This search looked for the pressure that brought the lattice parameter a of HfNiSn (half-Heusler) to 5.94 Å, with a tolerance of 0.01 Å, using PBEsol in GPAW 26.7.0. The workflow allowed runs at 0, 4, 8 and 12 GPa and at no other settings.

Starting at 0 GPa, the calculated value was 6.04 Å.

The current value was too high, and pressure usually shortens the lattice parameters. Accordingly, 4 GPa was chosen as the next setting. Its run gave 5.99 Å.

A linear estimate from the last two runs put the target at about 8.0 GPa, so the next run was made at the nearest available setting, 8 GPa. It gave 5.94 Å.

This was within the tolerance of the target, and the search ended after three runs.